Among 8 crystals that contain oxygen, one with an elastic constant C12 of 96.9 GPa, within 0.9 GPa, was sought. The elastic constant C12 was calculated for one candidate at a time with GPAW at the WC level. For each candidate, the formation energy was determined in earlier calculations. These values are listed in the following table.

```
candidate                  formation energy (eV/atom)
SrGe2PbO6 (Fm-3m)                             -1.8556
TiSiO4 (F-43m)                                -2.8813
ZrSiO4 (F-43m)                                -3.0149
MgTiO3 (cubic perovskite)                     -2.5883
BaGe2PbO6 (Fm-3m)                             -1.7976
CdO (rock salt)                               -1.0554
ZnO (rock salt)                               -1.3572
WO3 (ReO3 type)                               -2.1741
```

Since, for crystals that contain oxygen, a higher formation energy has mostly been accompanied by a higher elastic constant C12 in earlier results, candidates are chosen with this in view.

For MgTiO3, calculated first, the result was 109.2 GPa. A result above the target was obtained, so TiSiO4 was selected, having a lower formation energy of -2.8813 eV/atom. The calculation gave 104.8 GPa. The value exceeds the target. Accordingly, ZrSiO4, whose formation energy is lower at -3.0149 eV/atom, was calculated next and yielded 97.0 GPa. This crystal is therefore the one that was sought, and the search is ended.